The goal is to find which of 12 crystals that contain phosphorus has a density of states near the Fermi level of 0.31 states/eV per atom, within 0.01 states/eV per atom. The density of states near the Fermi level is calculated with PBEsol+SOC in GPAW, one candidate at a time. These calculations start from structures that had already been relaxed with r2SCAN. Each candidate has a known mean atomic mass. These values are given below.

```
candidate         mean atomic mass (u)
TaReWP3 (Cm)                       107
AlGa2Sb2P (P3m1)                    73
TaVWP3 (Cm)                         85
Ga4PN3 (P3m1)                       44
Ca2LaPC (P4mm)                      52
TaWMoP3 (Cm)                        92
NbP (WC type)                       62
TaNbWP3 (Cm)                        92
ScP2S4I (P4/mmm)                    45
InBP2 (P-3m1)                       47
WP2 (C2/m)                          82
ScBP2 (P-3m1)                       29
```

We use a trend to guide the search. For crystals that contain phosphorus, earlier results link a higher mean atomic mass to a higher density of states near the Fermi level in most cases.

The first crystal to be calculated is TaVWP3. It gives 0.42 states/eV per atom.

This result is too high. So the next candidate should have a lower mean atomic mass. I chose NbP, with a mean atomic mass of 62 u. It gives 0.31 states/eV per atom.

The target of 0.31 states/eV per atom is met within the tolerance. The search over crystals took two runs.